### Search for the pressure that sets the change in volume per atom of Au (fcc)

At what pressure does the change in volume per atom of Au (fcc) reach -8.2 %, within 0.3 %? Calculations with EAM in LAMMPS are used to answer this. The available settings are limited to 4, 8, 12 and 16 GPa.

The search begins at 12 GPa, with a result of -6.5 %.

This is too high, and one run does not show in which direction to go, so a second run is made at 16 GPa. It gives -8.3 %. This run is within the tolerance, and the search concludes after two runs.